**Which strain along [1-100] under uniaxial stress brings Sb3AsSe3 (R3m) to the wanted volume per atom**

At which strain along [1-100] under uniaxial stress does Sb3AsSe3 (R3m) reach a volume per atom of 28.253 Å³, within 0.040 Å³? I worked this out with PBE+D3(BJ) calculations in GPAW 26.7.0. The setup allows runs at -2.4, -1.2, 0, +1.2 and +2.4 %, but not at any other setting.

At 0 %, the first result was 28.611 Å³.

With the current value too high, and given that stretching a crystal usually gives it more volume, the sensible next step was -2.4 %. It produced 28.227 Å³.

With that, the target of 28.253 Å³ is met within the tolerance, and the search is done.

An interpolation between the runs places exactly 28.253 Å³ at about -2.24 %.